This search determined the biaxial strain in the (001) plane at which the minimum direct gap of HfO2 (rutile) equalled 5.66 eV within 0.01 eV, using HSE06@PBE in GPAW. The crystal structures had been relaxed beforehand with PBE. Calculations could be carried out only at 0, +1.2, +2.4 and +3.6 %.

A first calculation at 0 % yielded 5.74 eV. At the outermost setting, the first run had returned a value above the target. The search continued on the one remaining side with +2.4 %, which gave 5.59 eV. A linear estimate from the last two runs gave about +1.3 %, and the calculation was therefore made at +1.2 %, the nearest setting, yielding 5.66 eV. This lay within the tolerance, and no further settings were tried.